Search among crystals of space group P6/mmm for a wanted density

Among 11 crystals of space group P6/mmm, we looked for a crystal with a density of 4.857 g/cm³, within 0.300 g/cm³. Each candidate was calculated separately with PET-MAD-S 1.6 in UPET. The mean atomic mass of each candidate was already known and is listed below.

| candidate | mean atomic mass (u) |
|---|---|
| ScB2 | 22.19 |
| BaBi2 | 185.10 |
| SrCaPt10 | 173.21 |
| LiZnC12 | 15.46 |
| La2Al3Ga3Pt4 | 112.35 |
| YB2 | 36.84 |
| KAu2 | 144.35 |
| LaCu2 | 88.67 |
| InSb2 | 119.45 |
| Li2Pt | 69.65 |
| LaB2 | 53.51 |

For crystals of space group P6/mmm, earlier results had shown that the mean atomic mass and the density mostly rose together, with a higher mean atomic mass giving a higher density. We relied on this when choosing.

The first candidate was Li2Pt, whose density came out at 8.671 g/cm³.

The result was above the target, and we moved to a lower mean atomic mass with LiZnC12 (15.46 u), which gave 2.063 g/cm³.

Drawing a straight line through the last two results gave a mean atomic mass of about 38.37 u for the target. We chose YB2, whose mean atomic mass of 36.84 u was nearest among those left, and obtained 4.998 g/cm³.

The search ended with YB2, whose result of 4.998 g/cm³ met the target. It had taken three runs.